Adjusting the biaxial strain in the (001) plane to reach a required strain normal to the plane of GeSn3O8 (C2/m)

At which biaxial strain in the (001) plane does the strain normal to the plane of GeSn3O8 (C2/m) come to -1.6 %, within 0.3 %? This was determined from rigid-ion Morse calculations in LAMMPS. It should be kept in mind that calculations are possible at -3, -1.5, +1.5 and +3 % and at no other settings.

At +3 %, a value of -3.0 % is obtained. The value so far is too low. Since a crystal that is stretched in a plane usually gets thinner across it, the next run uses -1.5 %, which gives 1.5 %. A linear estimate from the last two runs puts the target at about +1.6 %. The closest setting available, +1.5 %, was used and gives -1.5 %. The target of -1.6 % is thus met within tolerance, and the search stops here.